This memo describes a search for the biaxial strain in the (100) plane at which Si2GeN4 (P2_1/m) has a minimum direct gap of 3.42 eV, with a tolerance of 0.01 eV. The calculations use PBEsol in Quantum ESPRESSO 7.5. The crystal structures used here had previously been relaxed with PBE. Only the following settings can be evaluated: -0.5, 0, +0.5 and +1 %.

A first calculation at 0 % yields 3.57 eV. This is above the target. As a single run does not show in which direction to move, a second run is made at +1 %. It gives 3.42 eV. The result is close enough to the target, and the search stops after two runs.